**Finding the crystal among crystals that contain nickel with the wanted shear modulus**

The aim here is to find, among 9 crystals that contain nickel, one with a shear modulus of 84 GPa to within 2 GPa. Each candidate gets its own MEAM calculation in LAMMPS, one after the other. Earlier calculations already give the volume per atom of each candidate, listed below.

<table>
<tr><th>candidate</th><th>volume per atom (Å³)</th></tr>
<tr><td>MnNi4 (I4/mmm)</td><td>11.222</td></tr>
<tr><td>MnCo2Ni (P4mm)</td><td>11.252</td></tr>
<tr><td>Ni2Pd (P-3m1)</td><td>12.480</td></tr>
<tr><td>Fe5Ni (R-3m)</td><td>13.577</td></tr>
<tr><td>FeNi3 (Cu3Au type)</td><td>11.221</td></tr>
<tr><td>MnFe2Ni3 (P2/m)</td><td>11.566</td></tr>
<tr><td>Ni5Pd3 (I4/mmm)</td><td>12.654</td></tr>
<tr><td>Co7Ni (Fm-3m)</td><td>11.025</td></tr>
<tr><td>Fe3Co2Ni (P2/m)</td><td>11.594</td></tr>
</table>

Among crystals that contain nickel, a larger volume per atom has mostly gone with a lower shear modulus in earlier results, so that is our guide here. Starting with FeNi3, we get a shear modulus of 95 GPa. The result is above the target, so the next pick has a larger volume per atom. That is Fe3Co2Ni, with 11.594 Å³, and it gives 66 GPa. From the last two points, a straight line suggests a volume per atom of about 11.362 Å³. We picked MnCo2Ni, the closest remaining candidate at 11.252 Å³, and got 75 GPa. To bring the value up to the target, we chose a crystal with a smaller volume per atom, namely MnNi4 at 11.222 Å³. The result is 78 GPa. After four runs, we have not found the crystal we were looking for. The results and the search rule point to a volume per atom between 11.221 Å³ and 11.222 Å³, aiming at 84 GPa, yet no candidate left to try has a value there. Of everything computed, MnNi4 came closest with 78 GPa.